This section looks for the pressure at which the linear thermal expansion coefficient at 300 K of PtSn (NiAs type) comes to 9.7 ×10⁻⁶/K (to within 0.1 ×10⁻⁶/K). The calculations use PET-OMAD-S in UPET 0.3.1. A run may be requested at 0, 2, 4 and 6 GPa, but not at any other setting.

A first calculation at 0 GPa yields 9.9 ×10⁻⁶/K.

With the first setting already at the limit of the range and its result too high, every remaining candidate lies on one side. Next in line is 2 GPa, with a result of 9.7 ×10⁻⁶/K.

This is within the tolerance of the target, and the search is complete.